The aim is to find, among 11 crystals that contain cobalt, one with a net spin moment per atom of 0.96 μB (tolerance 0.05 μB). Each candidate is calculated in turn with rVV10 in VASP 6.6.1. All crystal structures had been relaxed with PBEsol before these calculations. Each candidate's density of states near the Fermi level, from earlier calculations:

\begin{tabular}{lrr}
\hline
candidate & structure & DOS within 0.2 eV of the Fermi level (states/eV per atom) \\
\hline
MnFe2Co3Ni2 & Pmmm & 1.08 \\
MnCoNi2 & C2/m & 1.42 \\
CoGe & P-3m1 & 0.85 \\
TiCo & P-3m1 & 1.37 \\
CoAu2Pd3Sn2 & Pmm2 & 0.64 \\
Fe2Co3Ni2Pt & Pmmm & 0.78 \\
AlCo2Cu2 & Imm2 & 0.66 \\
Al4CoNi2Ru & Pmmm & 0.35 \\
MnAl2Co & P4/mmm & 0.65 \\
ThCo2Si2 & I4/mmm & 0.71 \\
AlCo & P-3m1 & 0.86 \\
\hline
\end{tabular}

Among crystals that contain cobalt, a higher density of states near the Fermi level has mostly gone with a larger net spin moment per atom in earlier results. The choice follows this. The search begins with MnFe2Co3Ni2, at 1.68 μB. Since the value is too high, we pick AlCo2Cu2 with its lower density of states near the Fermi level (0.66 states/eV per atom) and obtain 0.50 μB. A linear estimate from the last two results points to a density of states near the Fermi level near 0.82 states/eV per atom, so we take CoGe (0.85 states/eV per atom), the nearest remaining, and get 0.68 μB. Since the value is too low, we pick AlCo with its higher density of states near the Fermi level (0.86 states/eV per atom) and obtain 0.70 μB. The search ends without a match. The results so far and the search rule put the wanted density of states near the Fermi level between 0.86 states/eV per atom and 1.08 states/eV per atom, and no untried candidate falls in that range. The closest result was that of AlCo, at 0.70 μB.